Goal: find, among 12 crystals of space group R32 that contain oxygen, a crystal whose elastic constant C11 is within 5.00 GPa of 198.69 GPa. The elastic constant C11 of each candidate is calculated separately with PBE in the unnamed plane-wave code.

The table below lists the volume per atom of every candidate, taken from earlier calculations.

| candidate | volume per atom (Å³) |
|---|---|
| ScGaO3 | 11.000 |
| GeSnO3 | 12.932 |
| YTlO3 | 15.040 |
| YAlO3 | 11.643 |
| Sc4S3O3 | 16.105 |
| NaLiTa2O6 | 11.575 |
| TaInO3 | 15.264 |
| YGaO3 | 12.404 |
| GaInO3 | 11.603 |
| YInO3 | 14.084 |
| PbGeO3 | 13.457 |
| ScInO3 | 12.591 |

Within crystals of space group R32 that contain oxygen, earlier results link a larger volume per atom to a lower elastic constant C11 in most cases. Candidates are chosen with this in mind.

The search begins with YGaO3, which gives 267.81 GPa. Too high. Next is YTlO3, whose volume per atom is larger at 15.040 Å³. Result: 200.21 GPa. This crystal fits the requirement within the tolerance, which completes the search after two runs.